Selection of a crystal with a given density from a set of crystals that contain zinc

Which of 12 crystals that contain zinc has a density of 5.645 g/cm³, to within 0.050 g/cm³, is determined by calculating one candidate after another with PBE+D3(BJ) in CP2K.

The following table gives the known mean atomic mass of each candidate.

| candidate | mean atomic mass (u) |
|---|---|
| ZnCdNCl (P3m1) | 57 |
| Zn3As2 (Pn-3m) | 69 |
| ZnCdTeSe (R3m) | 96 |
| ZnCd2Se3 (I-4m2) | 88 |
| ZnHgTeSe (R3m) | 118 |
| ZnSe (wurtzite) | 72 |
| Zn5TeSe2S2 (I-4m2) | 68 |
| ZnH2O2 (P-3m1) | 20 |
| ZnCd2Te3 (I-4m2) | 112 |
| ZnAg2GeS4 (I-4) | 60 |
| ZnHgS2 (R3m) | 83 |
| Zn2SeS (Pmn2_1) | 60 |

Candidates were chosen with reference to earlier results for crystals that contain zinc, which show that a higher mean atomic mass mostly goes with a higher density.

The search is started with ZnH2O2, which gives 4.013 g/cm³.

As the value falls short of the target, a candidate with a higher mean atomic mass is chosen, namely ZnSe (72 u), which yields 5.240 g/cm³.

The straight line through the latest two results reaches the target near a mean atomic mass of 89 u. ZnCd2Se3, whose mean atomic mass of 88 u is the closest of the remaining candidates, is calculated next and gives 5.438 g/cm³.

A straight line through the last two results places the target at a mean atomic mass of about 105 u. Of the remaining candidates, ZnCd2Te3 (112 u) comes closest and gives 5.665 g/cm³.

As this value lies within the tolerance of the target, the search among the crystals was concluded with this candidate.